## Crystals of space group Pm-3m screened by minimum direct gap

The target was a minimum direct gap of 2.348 eV, within 0.200 eV, among 10 crystals of space group Pm-3m. Each candidate was calculated separately with HSE06 in VASP 6.6.1. Structural relaxation had been carried out earlier with a different method, PBEsol.

The known values of mean atomic mass for the candidates were:

\begin{tabular}{lr}
\hline
candidate & mean atomic mass (u) \\
\hline
Mg3CdO4 & 31.2 \\
Mg3ZnO4 & 25.3 \\
Sr3SbAs & 91.9 \\
Pb4Se3S & 137.2 \\
Sr3ZnO4 & 49.0 \\
Mg3BiH3 & 40.7 \\
ScIn3N4 & 55.7 \\
Sr3BiAs & 109.4 \\
Ca3ZnO4 & 31.2 \\
Mg3SbH3 & 28.2 \\
\hline
\end{tabular}

Earlier results for crystals of space group Pm-3m had shown that those with a higher mean atomic mass mostly had a smaller minimum direct gap. This guided the choice of candidates.

First, Mg3ZnO4 was calculated, giving 5.224 eV.

This was too high, so a crystal with a higher mean atomic mass came next: Sr3SbAs, with 91.9 u. It gave 0.786 eV.

A linear estimate from the last two results placed the target near a mean atomic mass of 68.5 u. The closest remaining candidate was ScIn3N4, at 55.7 u, which gave 1.915 eV.

A straight line through the last two results put the target at a mean atomic mass of about 41.8 u. Of the remaining candidates, Mg3BiH3 (40.7 u) came nearest and gave 2.198 eV.

This crystal met the tolerance, and the search stopped after four runs.